# Selecting among films with (10-10) faces by surface energy

We search 11 films with (10-10) faces for a surface energy of 4.3 J/m², allowing 0.1 J/m². One candidate at a time is calculated with PBEsol in Quantum ESPRESSO.

Previous calculations supply the mean nearest-neighbour distance for all candidates. They are collected in the following table.

```
candidate,crystal structure,film,mean nearest-neighbour distance (Å)
LiC6(10-10),P6/mmm,3.7 Å,1.4652
Nb6C5N(10-10),P-31m,13.8 Å,2.1663
TiTaC2(10-10),R-3m,5.4 Å,2.0122
In2CuAu(10-10),P-3m1,14.6 Å,2.6199
VMoC2(10-10),R-3m,3.5 Å,2.0110
Ta2WN3(10-10),P-62m,4.5 Å,1.9865
TaMoN2(10-10),P-3m1,7.5 Å,2.1206
BaCa2F6(10-10),P-3m1,10.5 Å,2.2890
GaSb(10-10),wurtzite,14.9 Å,2.6223
MnFeTe2(10-10),P-3m1,14.1 Å,2.5791
CuAuSb2(10-10),P-3m1,11.1 Å,2.6369
```

The choice of candidate rests on a trend from earlier results for films with (10-10) faces. Those with a larger mean nearest-neighbour distance mostly show a lower surface energy. We start with Nb6C5N(10-10) and obtain 3.7 J/m². The value falls short of the target. A crystal with a smaller mean nearest-neighbour distance is next, TiTaC2(10-10) with 2.0122 Å, and it gives 4.2 J/m². The match is within the tolerance, so the search over crystals is complete.